# Selecting from crystals of space group I-42d that contain sulfur by lattice parameter c

We searched 12 crystals of space group I-42d that contain sulfur for one with a lattice parameter c of 9.813 Å, to within 0.100 Å. Candidates were calculated one after the other with PET-OMat-S+D3(BJ) in UPET. The table below lists the mean atomic mass of each candidate, which is already known.

| candidate | mean atomic mass (u) |
|---|---|
| GaCuS2 | 49.3 |
| AgBS2 | 45.7 |
| CuBS2 | 34.6 |
| SiS2 | 30.7 |
| InAgS2 | 71.7 |
| AlCuS2 | 38.7 |
| LiInS2 | 46.5 |
| LiBS2 | 20.5 |
| AgGaS2 | 60.4 |
| Cd2TeS | 96.1 |
| AlAgS2 | 49.7 |
| LiAlS2 | 24.5 |

Earlier results for crystals of space group I-42d that contain sulfur show that those with a higher mean atomic mass mostly have a larger lattice parameter c. We use this to guide the choice of candidates.

The search begins with GaCuS2. Its lattice parameter c is 10.457 Å. The value lies above the target. A crystal with a lower mean atomic mass is therefore next: AlCuS2, whose mean atomic mass is 38.7 u. It gives 10.397 Å. This is too high, so the next candidate should have a lower mean atomic mass. We chose SiS2, with a mean atomic mass of 30.7 u, which gives 8.720 Å. Fitting a straight line to the last two results gives a mean atomic mass of about 35.9 u for the target. The next candidate is CuBS2 (34.6 u), the nearest one remaining, which gives 8.916 Å. Taken together, the results so far and the rule that guided the search place the wanted crystal at a mean atomic mass between 34.6 u and 38.7 u. None of the candidates not yet computed falls within this interval, so the search ends here. The closest result was obtained for AlCuS2, at 10.397 Å.